We want to find, among 9 crystals that contain scandium, one with an effective hole mass of 1.631 mₑ, give or take 0.050 mₑ. Candidates are calculated one after another with PBE in SIESTA 5.4.2. The geometries used here come from an earlier relaxation with PBEsol.

The table below lists the band gap for each candidate, taken from earlier calculations.

\begin{tabular}{lr}
\hline
candidate & band gap (eV) \\
\hline
Y2Sc6AlGaN10 (P1) & 0.34 \\
YScGa2N4 (R-3m) & 0.66 \\
RbMg4ScAs4 (P2/m) & 0.43 \\
ScAlGa2N4 (P-42m) & 2.68 \\
Sc4GaInN6 (C2/m) & 1.01 \\
Sc5GaN6 (P-6m2) & 0.98 \\
Sc3Al5N8 (Cm) & 3.32 \\
Sc2AlInN4 (R-3m) & 1.35 \\
Sc3GaP4 (Cm) & 1.35 \\
\hline
\end{tabular}

Earlier results for crystals that contain scandium show that those with a larger band gap mostly have a larger effective hole mass, which guides the choice.

We start with Sc3GaP4, which gives 1.073 mₑ. Too low, then, so we look for a larger band gap and pick ScAlGa2N4 (2.68 eV). The result is 1.633 mₑ. The result meets the target of 1.631 mₑ, so this is the crystal we wanted.